Adjusting pressure to reach a given minimum direct gap in K3NaS2O8 (P-3m1)

Goal: a minimum direct gap of 8.999 eV for K3NaS2O8 (P-3m1), within 0.050 eV, set by pressure. All runs are PBE0@PBE calculations in GPAW. Crystal structures were relaxed beforehand with PBEsol. The available settings are limited to 0, 2.5, 5, 7.5 and 10 GPa. No other values can be run.

A first calculation at 0 GPa yields 8.312 eV.

The opening run at the end of the available range fell short of the target. With one side excluded, 2.5 GPa is tried next. It gives 8.687 eV.

A linear estimate from the last two runs puts the target at about 4.6 GPa. The run at 5 GPa, the closest setting, gives 8.976 eV.

The result lies within the tolerance, and no further runs are needed.